We have 9 films that contain magnesium and want the one whose surface energy is 0.40 J/m², give or take 0.03 J/m². Each candidate is calculated separately with PET-OMAD-S in UPET 0.3.1. Here are the mean nearest-neighbour distances of the candidates, taken from calculations done before:

\begin{tabular}{lrrr}
\hline
candidate & crystal structure & film & mean nearest-neighbour distance (Å) \\
\hline
MgZn2Te3(100) & Imm2 & 8.7 Å & 2.6205 \\
MgCd2Te3(010) & Imm2 & 6.9 Å & 2.7626 \\
Mg2Cd3Te5(11-20) & R3m & 4.6 Å & 2.7341 \\
MgGeN2(010) & Pna2\_1 & 16.6 Å & 1.8928 \\
MgHfIn2O6(11-20) & P-3m1 & 5.2 Å & 2.0486 \\
MgZnSe2(11-20) & P3m1 & 6.1 Å & 2.4292 \\
Mg2PBr(11-20) & R3m & 16.9 Å & 2.4705 \\
Mg5Cd(010) & C2/m & 9.5 Å & 3.0325 \\
MgInBr3(001) & Pnma & 22.7 Å & 2.7340 \\
\hline
\end{tabular}

For films that contain magnesium, previous results suggest that the mean nearest-neighbour distance and the surface energy tend to move in opposite directions. So a candidate with a larger mean nearest-neighbour distance is likely to have a lower surface energy.

1. First up is MgInBr3(001), with a surface energy of 0.08 J/m².
2. That is too low, so the next candidate should have a smaller mean nearest-neighbour distance: Mg2PBr(11-20), with 2.4705 Å. It gives 0.38 J/m².

So this crystal is the one, found after two runs.